Looking through crystals that contain germanium for a set transverse speed of sound

Here are 12 crystals that contain germanium. We want one whose transverse speed of sound comes to 4.080 km/s, within 0.080 km/s. Candidates are calculated one after another with PBEsol in the unnamed code. For each candidate, the mean nearest-neighbour distance comes from earlier calculations. They are listed below.

| candidate | structure | mean nearest-neighbour distance (Å) |
|---|---|---|
| Ti3WSi2Ge2 | Pmmm | 2.5679 |
| Si3Ge3N8 | Cc | 1.7595 |
| Pd6SiGe2 | P-62m | 2.4868 |
| Si3GeSn2N8 | Cc | 1.7847 |
| CoGe2 | fluorite | 2.4201 |
| Ti6SiGe2 | P-62m | 2.5783 |
| Ti3TaSi2Ge2 | Pmmm | 2.5930 |
| SiGe2Sn3N8 | Cm | 1.9625 |
| MgCdGe | half-Heusler | 2.7659 |
| Ge3Sn3N8 | Imm2 | 1.9962 |
| SiGe2Sn3 | P3m1 | 2.6216 |
| Ti3MoGe2 | P-3m1 | 2.5974 |

Past calculations on crystals that contain germanium point to a trend. A larger mean nearest-neighbour distance mostly comes with a lower transverse speed of sound. This guides the choice of candidates.

1. The search opens with Ti6SiGe2. Its transverse speed of sound is 3.905 km/s.
2. That is too low, so the next candidate should have a smaller mean nearest-neighbour distance. The choice is Pd6SiGe2, whose mean nearest-neighbour distance is 2.4868 Å. It gives 2.295 km/s.
3. With Pd6SiGe2, the value went the wrong way. The mean nearest-neighbour distance clearly does not tell the whole story. We continue. Since the result lies below the target, a crystal with a smaller mean nearest-neighbour distance is taken next: Si3GeSn2N8, at 1.7847 Å, which gives 4.152 km/s.

The result falls within the tolerance. This is the crystal the search set out to find.